The aim is to find, among 9 aluminium-doped crystals that contain nitrogen, one with a change in volume per atom of −0.88 %, within 0.05 %. Candidates are calculated one after another with PBE in VASP 6.6.1.

Known values of the distance to the site's neighbours, from earlier calculations, are listed for each candidate below.

```
candidate,crystal structure,defect,mean distance to neighbours (Å)
Si2Ge3SnN8,Pm,"Al-doped, cell of 28 atoms",1.840
YScN2,P3m1,"Al-doped, cell of 36 atoms",2.247
ScGaN2,R-3m,"Al-doped, cell of 28 atoms",2.121
ZnSiN2,P3m1,"Al-doped, +1.2% biaxial strain in the (0001) plane, cell of 36 atoms",1.806
ScTi3N4,Pm-3m,"Al-doped, cell of 32 atoms",2.093
Ge3N4,I-43d,"Al-doped, cell of 28 atoms",1.875
HfGeSn2N4,Cm,"Al-doped, cell of 32 atoms",1.909
SiGe5N8,Pm,"Al-doped, cell of 28 atoms",1.864
Hf3Ge3N8,P-6,"Al-doped, cell of 28 atoms",1.911
```

Previous results for aluminium-doped crystals that contain nitrogen suggest a link: a larger distance to the site's neighbours mostly comes with a smaller change in volume per atom. The choice of candidates follows this.

1. The first calculation, for Al-doped Si2Ge3SnN8, gives 0.50 %.
2. The value lies above the target, so the next candidate needs a larger distance to the site's neighbours. Al-doped YScN2, with 2.247 Å, gives −1.13 %.
3. Since the value is too low, Al-doped ScGaN2 is chosen next for its smaller distance to the site's neighbours, 2.121 Å. It gives −0.87 %.

This crystal is the one that was looked for, and the search ends after three runs.